# The minimum direct gap of crystals that contain silver and the choice of a crystal

Among 12 crystals that contain silver, one with a minimum direct gap of 2.6 eV, within 0.1 eV, is sought. Candidates are calculated one at a time with r2SCAN+D3(BJ) in the unnamed code.

The table below lists the mean nearest-neighbour distance of every candidate, taken from earlier calculations.

| candidate | structure | mean nearest-neighbour distance (Å) |
|---|---|---|
| AgNbO3 | Fd-3m | 2.101 |
| AgCNO | Cmcm | 1.433 |
| AgC2N3 | Cmcm | 1.333 |
| AgPO3 | Fd-3m | 1.847 |
| AlAgO2 | P6_3/mmc | 1.959 |
| TaAgO3 | Fd-3m | 2.102 |
| AlAgSeS | R3m | 2.309 |
| AlAgTe2 | I-42d | 2.660 |
| Ag2C2SN2O | Pm | 1.477 |
| AgHgAsTe3 | Cc | 2.675 |
| InAgSe2 | I-42d | 2.608 |
| ZnAg2SiS4 | Pmn2_1 | 2.243 |

The choice is guided by earlier results for crystals that contain silver, in which the minimum direct gap is mostly smaller where the mean nearest-neighbour distance is larger.

The first candidate is AgPO3, with a minimum direct gap of 1.6 eV. Since the result is too low, AgC2N3 is taken next, with its smaller mean nearest-neighbour distance of 1.333 Å. It gives 3.5 eV. A straight line through the last two results puts the target at a mean nearest-neighbour distance of about 1.576 Å. Of the crystals left, Ag2C2SN2O comes nearest, at 1.477 Å, and gives 2.7 eV. This crystal matches the target, and the search ends here.